At which thickness of a film with (111) faces does the mean nearest-neighbour distance of Co (fcc) come to 2.503 Å, give or take 0.001 Å? We answer this with EAM runs in LAMMPS 22 Jul 2025. The available settings are limited to 6.1, 10.1, 14.2 and 18.3 Å, and the answer must be sought among these.

We started at 6.1 Å and got 2.493 Å. Since the first run already used an extreme setting and its value was too low, the search can only move one way. 14.2 Å is next and gives 2.501 Å.

Good direction, too small a step. Going further to 18.3 Å gives 2.503 Å. That matches 2.503 Å within the tolerance. Search finished.